This search aimed to find, among 9 films that contain tellurium, one whose ionisation energy came within 0.040 eV of 4.784 eV. Each candidate was calculated in turn with PBEsol using Quantum ESPRESSO 7.5. Earlier calculations had provided the band gap for every candidate. These values are given in the following table.

| candidate | crystal structure | film | band gap (eV) |
|---|---|---|---|
| Pb2TeSe(110) | Pmc2_1 | 12.7 Å | 0.601 |
| Pb5TeS4(110) | I4/m | 13.4 Å | 0.783 |
| Hg4TeSeS2(010) | Cm | 4.3 Å | 1.205 |
| IrSbTe(100) | Pca2_1 | 6.4 Å | 0.430 |
| AlCuTe2(110) | I-42d | 8.5 Å | 0.827 |
| RbHfAgTe3(010) | P2_1/m | 4.2 Å | 1.456 |
| ScCoTe(110) | half-Heusler | 4.2 Å | 0.218 |
| Cd5Te4Se(100) | I-4m2 | 9.1 Å | 1.296 |
| Pb4TeSe2S(100) | C2/m | 14.2 Å | 0.999 |

Among films that contain tellurium, earlier results had shown that a larger band gap was mostly accompanied by a higher ionisation energy. I used this to choose the next candidate.

First, Pb5TeS4(110) was calculated, with a result of 4.327 eV.

The value fell short of the target, and Hg4TeSeS2(010), whose band gap of 1.205 eV was larger, was calculated next. It gave 5.326 eV.

From the last two results, a straight line suggested a band gap of about 0.976 eV. Among those left, Pb4TeSe2S(100) was nearest at 0.999 eV, and its result was 5.308 eV.

To bring the value down, the search moved to a smaller band gap: AlCuTe2(110), with 0.827 eV, gave 5.027 eV.

The search ended without a match. Based on the results and the rule that guided the search, the wanted crystal should have had a band gap between 0.783 eV and 0.827 eV, but none of the untried candidates fell in that range. The closest result was that of AlCuTe2(110), at 5.027 eV.